Using r2SCAN in VASP, I compute the band gap of one candidate after another among 11 crystals that contain zirconium until one is at 0.881 eV to within 0.200 eV. All geometries come from an earlier relaxation with PBE.

The mean atomic mass is already known for every candidate and is listed below.

| candidate | mean atomic mass (u) |
|---|---|
| Ba2SrZr3O9 (P-3m1) | 52.0 |
| Zr2HfCN2 (P3m1) | 66.8 |
| ZrSn2 (Fddd) | 109.5 |
| Zr5HfN6 (C2/m) | 59.9 |
| Zr2Fe2AsI (R3m) | 82.7 |
| Ba3Zr2TiO9 (P-3m1) | 52.4 |
| Zr10Al3Sn3 (P-62m) | 84.3 |
| BaZrSnPbO6 (P4mm) | 65.0 |
| ZrHfSi2O8 (P2) | 37.8 |
| Zr2SiSnO8 (I-4m2) | 38.1 |
| Zr2SnPbO6 (Pmm2) | 60.4 |

Among crystals that contain zirconium, a higher mean atomic mass has mostly gone with a smaller band gap in earlier results, so I let that guide the choice.

The first candidate is Ba2SrZr3O9, and its band gap comes out as 3.681 eV. The result is above the target, so I picked Zr10Al3Sn3, with a higher mean atomic mass of 84.3 u. Result: 0.000 eV. The linear estimate from the last two results is a mean atomic mass of about 76.6 u. The closest remaining candidate is Zr2Fe2AsI, at 82.7 u, which gives 0.889 eV. Close enough to 0.881 eV. This is the one.